Among 13 carbon-doped crystals that contain nitrogen, a crystal with a substitution energy of 1.52 eV, within 0.10 eV, is sought. Calculations with r2SCAN in the unnamed code are carried out for one candidate after another. For each candidate, the change in volume per atom had already been calculated. These values are collected in the table below.

| candidate | crystal structure | defect | change in volume (%) |
|---|---|---|---|
| Zr5HfN6 | P2/m | C-doped, cell of 24 atoms | 0.68 |
| Ga4PN3 | P-43m | C-doped, cell of 32 atoms | 0.46 |
| AlIn5N6 | P3m1 | C-doped, cell of 36 atoms | 0.44 |
| Sr6GaN5 | P6_3/mcm | C-doped, cell of 24 atoms | 1.09 |
| Nb4N5 | I4/m | C-doped, cell of 36 atoms | 0.41 |
| In2AsN | R3m | C-doped, −2% biaxial strain in the (0001) plane, cell of 28 atoms | 0.61 |
| Mn3N2 | I4/mmm | C-doped, cell of 40 atoms | −0.35 |
| AlN | zinc blende | C-doped, cell of 54 atoms | 0.71 |
| WMoN2 | P6_3/mmc | C-doped, cell of 32 atoms | 0.20 |
| Ti2N | I4_1/amd | C-doped, cell of 30 atoms | 0.63 |
| Co3CuN | Pm-3m | C-doped, cell of 40 atoms | 0.18 |
| YN | P6_3/mmc | C-doped, cell of 48 atoms | 0.55 |
| Ca4In2N | I4_1/amd | C-doped, cell of 28 atoms | 2.03 |

Among carbon-doped crystals that contain nitrogen, a larger change in volume per atom has mostly been found together with a higher substitution energy in earlier results, and the selection was guided accordingly.

For the first candidate, C-doped Ti2N, a value of 2.00 eV is found. With the result too high, C-doped AlIn5N6 is taken next, as its change in volume per atom of 0.44 % is smaller. It gives 3.16 eV. The result for C-doped AlIn5N6 does not follow the rule of thumb and lies further from the target. Other factors besides the change in volume per atom evidently play a part. The search continues. With the result too high, C-doped Mn3N2 is taken next, as its change in volume per atom of −0.35 % is smaller. It gives 1.55 eV. The search ends with C-doped Mn3N2, which gives 1.55 eV. Three runs were needed.